### Determination of the biaxial strain in the (001) plane that gives Ti3SiO8 (P2/m) a specified density

Calculations with PBEsol in SIESTA 5.4.2 are used to find the biaxial strain in the (001) plane at which the density of Ti3SiO8 (P2/m) comes to 4.35 g/cm³, to within 0.01 g/cm³. Calculations are available only at -3.6, -2.4, -1.2 and 0 %.

The search begins at 0 %, where the result is 4.26 g/cm³. Stretching a crystal usually lowers its density, as is known. As the value so far is too low, the search continues with -1.2 %, which produces 4.30 g/cm³.

The last two results, joined by a straight line, point to about -2.7 %. The nearest available setting is used, at -2.4 %, and gives 4.35 g/cm³. This lies within the tolerance, and no further runs are required.